For MnTe (NiAs type), we seek the biaxial strain in the (11-20) plane that yields a Fermi velocity of 3.24 ×10⁵ m/s to within 0.01 ×10⁵ m/s, by means of LDA calculations in CP2K. Runs are available exclusively at 0, +0.5, +1 and +1.5 %, and no intermediate settings were examined.

The first calculation, at 0 %, gives 3.28 ×10⁵ m/s. With the extreme setting yielding an excessive value in the first run, the remaining candidates all lie on a single side. The subsequent calculation at +0.5 % returns 3.24 ×10⁵ m/s. The target is reproduced within the tolerance, and the search terminates at this point.